# Matching a desired elastic constant C33 across crystals of space group P6_3/mmc that contain carbon

The aim is to identify one of 9 crystals of space group P6_3/mmc that contain carbon with an elastic constant C33 of 226 GPa, accurate to 10 GPa, and PET-OMat-S calculations in UPET 0.3.1 are carried out candidate by candidate. The mean nearest-neighbour distance of each candidate is known from earlier calculations and is listed in the following table.

```
candidate	mean nearest-neighbour distance (Å)
Zr2AgC	2.49
TaV2C2	2.07
ScTl3C3	2.36
HfNb4C3	2.33
TiIn3C3	2.27
V3AlC2	2.14
Zr2TaC2	2.26
Ta3C2	2.18
Ga2GeC	2.34
```

Among crystals of space group P6_3/mmc that contain carbon, earlier results indicate that a larger mean nearest-neighbour distance mostly goes together with a lower elastic constant C33, which served as a guide in selecting the next candidate. The search starts with Ta3C2, for which the calculation gives 413 GPa. The value lies above the target, which points to a candidate whose mean nearest-neighbour distance is larger. For ScTl3C3, with 2.36 Å, the result is 99 GPa. The linear estimate points to a mean nearest-neighbour distance of about 2.29 Å, and among the crystals still available TiIn3C3, at 2.27 Å, lies closest. It gives 99 GPa. Because the last value is too low, Zr2TaC2 is chosen next for its smaller mean nearest-neighbour distance of 2.26 Å, yielding 306 GPa. In this case the search was unsuccessful. Its guiding rule and the data gathered indicate that the wanted crystal would have a mean nearest-neighbour distance between 2.26 Å and 2.27 Å. Because no untested candidate lies within that interval, the search stopped at this point, with Zr2TaC2's value of 306 GPa as the nearest result.